To locate the strain along [0001] under uniaxial stress that brings the uniaxial stress of NbAl5 (P6_322) to −1.106 GPa (tolerance 0.200 GPa), we carried out a series of AM05 calculations with VASP 6.6.1. Calculations are available only at the following settings: -1.6, -0.8, +0.8 and +1.6 %.

At +1.6 %, the calculation gives 2.506 GPa. It is known that more stretching needs more tensile stress. As the value so far was too high, the search moved to −0.8 %, where the result was −1.168 GPa. With the target of −1.106 GPa reproduced within the tolerance, the search is complete.